Locating a wanted band gap among crystals that contain nitrogen

This section searches 10 crystals that contain nitrogen for one whose band gap is 1.6 eV, within 0.1 eV. Each candidate is calculated in turn with r2SCAN in VASP 6.6.1. For each candidate, the volume per atom is already known from earlier calculations and is given below.

\begin{tabular}{lr}
\hline
candidate & volume per atom (Å³) \\
\hline
CdSiN2 (P-4m2) & 11.8 \\
GaN (zinc blende) & 11.4 \\
Ga4P3N (Amm2) & 17.9 \\
GdN (I4mm) & 15.4 \\
GaN (P3m1) & 13.5 \\
Sr2MoNO6 (I4/m) & 12.2 \\
Si3N4 (Fd-3m) & 8.2 \\
Al2GaN3 (P-4m2) & 10.7 \\
Y2AsN (R-3m) & 19.2 \\
Ta3N5 (Cmcm) & 12.8 \\
\hline
\end{tabular}

Since earlier results for crystals that contain nitrogen show that those with a larger volume per atom mostly have a smaller band gap, the volume per atom of each candidate offered a guide to where its band gap would lie.

1. Ga4P3N is calculated first. Its band gap is 0.1 eV.
2. This is below the target, and GdN is chosen next for its smaller volume per atom of 15.4 Å³. It yields 0.0 eV.
3. Against the rule of thumb, GdN took the result further from the target. The volume per atom is therefore not all that matters, and the search proceeds. With the value too low, a candidate with a smaller volume per atom follows. CdSiN2, whose volume per atom is 11.8 Å³, gives 1.5 eV.

The crystal therefore meets the condition, and no further candidates need to be checked.